We determine the share of In replaced by Al at which the elastic constant C11 of ScIn3O6 (R3) reaches 348.99 GPa to within 6.00 GPa, using SevenNet-l3i5 calculations performed with SevenNet 0.13.0. Calculations could be carried out only at 0, 33.3, 66.7 and 100 %.

A first calculation is made at 0 %, giving 259.41 GPa. A result that is too low at the outermost setting leaves only one direction open. The subsequent run therefore used 33.3 %, for which the value was 295.53 GPa. The direction was right but the step too small. A run at 66.7 %, further along, gives 350.22 GPa. With this result inside the tolerance, the search is complete after three runs in total. The interpolated setting for exactly 348.99 GPa is approximately 65.9 %.

All runs described above are collected in the table below, in chronological order.

```json
[
  {"share replaced (%)": 0, "C11 (GPa)": 259.41},
  {"share replaced (%)": 33.3, "C11 (GPa)": 295.53},
  {"share replaced (%)": 66.7, "C11 (GPa)": 350.22}
]
```